The share of Mg replaced by Pb giving CaMgGe (half-Heusler) a density of 5.102 g/cm³ (within 0.100 g/cm³) is sought. Each run uses PBE in the unnamed plane-wave code. Runs are available only at 0, 25, 50, 75 and 100 %.

Run 1, at 100 %: 5.708 g/cm³. Result of the first run is above the target. That run already sat at the limit of the range, so the search can only move one way. 50 % gives 4.442 g/cm³. Estimate by straight line: 76 %. Next run at 75 %: 5.111 g/cm³. The result is close enough to 5.102 g/cm³. Search ends.